Among 13 crystals of space group R-3m, we search for one with a Debye temperature of 200.1 K within 20.0 K, calculating each candidate separately with SevenNet-l3i5+D3(BJ) in SevenNet.

We start from the mean atomic mass, which is known for all candidates:

| candidate | mean atomic mass (u) |
|---|---|
| Sc4AlN5 | 28 |
| Sc4GaN5 | 32 |
| Cs2CdS2O6 | 49 |
| Mg4ZnO5 | 24 |
| GeSn3Bi4O14 | 68 |
| HfSi5N8 | 31 |
| YSc4N5 | 34 |
| ScAuO2 | 68 |
| NaAsSe2 | 64 |
| Ge3SnBi4O14 | 63 |
| Sc2Te3 | 95 |
| Sc4InN5 | 36 |
| Y4HfTi3O14 | 41 |

Earlier results for crystals of space group R-3m show that those with a higher mean atomic mass mostly have a lower Debye temperature. This guides the choice of the next candidate.

The first candidate is ScAuO2, whose Debye temperature comes out as 285.3 K.

To bring the value down, Sc2Te3 is calculated (mean atomic mass 95 u, higher): 190.4 K.

Here we have found the crystal in question, and no further run is needed.